Finding the pressure at which SrSe (rock salt) reaches a chosen lattice parameter a

The aim is a lattice parameter a of 6.16 Å for SrSe (rock salt), within 0.02 Å, by changing the pressure. Each setting was calculated with PET-OMat-S, using UPET. Keep in mind that we can only run the calculations at 0, 2, 4 and 6 GPa, so the answer has to be one of those settings.

The first run, at 0 GPa, gives 6.30 Å. The current result is too high, and pressure usually shortens the lattice parameters. Putting those two together, the next setting to try was 2 GPa. It gave 6.21 Å. The last two points, joined by a straight line, hit the target at about 3.1 GPa. The nearest setting to that is 4 GPa, which comes out at 6.13 Å. No setting hits the target. The results for 2 GPa and 4 GPa, which are neighbours in the range, bracket 6.16 Å, but neither is within the tolerance. The closer of the two is 4 GPa, at 6.13 Å. A straight line between them reaches 6.16 Å at about 3.2 GPa.

Below are all the runs described above, listed in the order I made them.

| pressure (GPa) | a (Å) |
|---|---|
| 0 | 6.30 |
| 2 | 6.21 |
| 4 | 6.13 |